### A screen of crystals that contain tellurium for a chosen Debye temperature

Among 12 crystals that contain tellurium, we searched for one with a Debye temperature of 217.9 K, within 10.0 K, calculating the Debye temperature with PBEsol in the unnamed plane-wave code for one candidate at a time.

Earlier calculations had provided the volume per atom for every candidate, as summarised in the following table.

```
candidate,volume per atom (Å³)
Ca2Mg4TeS5 (C2/m),20.4
MgZnCd2Te3Se (P1),30.6
CdPb3Te4 (Pm-3m),31.9
Pb2TeSe (R-3m),30.8
Pb2TeSe (Pmmm),30.9
MgZnAlCuTe4 (I-4),28.6
GeSn4Te5 (I4),30.2
Cd5HgTe4Se2 (P3m1),32.2
K2AlInTe4 (I-42m),32.3
SnPb3Te2Se2 (R3m),30.2
Ru2TeSe3 (P2_1),18.4
Zr2TeSe (Amm2),21.3
```

The selection relied on a trend observed earlier for crystals that contain tellurium: where the volume per atom was larger, the Debye temperature was mostly lower.

The first candidate was Ru2TeSe3, with a calculated Debye temperature of 415.9 K.

As the result was too high, MgZnAlCuTe4 followed, with a larger volume per atom of 28.6 Å³. It gave 217.1 K.

This value fell within the tolerance, so the crystal was accepted and the search was concluded.